Which of 12 crystals of space group C2 has a density of 5.323 g/cm³, within 0.300 g/cm³? The density is calculated with PBEsol in GPAW, one candidate at a time.

Known values of mean atomic mass for the candidates are listed below.

| candidate | mean atomic mass (u) |
|---|---|
| CdPb2Te3 | 151.60 |
| Mg2Ag4GeSnSe8 | 81.45 |
| Ga3In4As7 | 85.21 |
| Ga2Cu2Te3S | 85.17 |
| Zn2Sn2AsP3 | 67.00 |
| MgGe2SnO7 | 36.39 |
| Ta3NbP4 | 94.96 |
| Si2GePbO8 | 38.67 |
| TiWSi2Ge2 | 72.19 |
| Al3GaOs2 | 88.52 |
| HfSi4GeO12 | 30.86 |
| Ti2GeO6 | 29.37 |

Earlier results for crystals of space group C2 show that those with a higher mean atomic mass mostly have a higher density. This guides the choice.

The first candidate is HfSi4GeO12. Its density comes out as 3.634 g/cm³. A value below the target calls for a higher mean atomic mass. The choice is Zn2Sn2AsP3, whose mean atomic mass is 67.00 u, and its result is 4.856 g/cm³. Joining the last two results by a straight line gives a mean atomic mass of about 80.81 u for the target. Mg2Ag4GeSnSe8, whose mean atomic mass is 81.45 u, is the nearest remaining choice and gives 5.211 g/cm³. This crystal fulfils the condition. The search ends after three runs.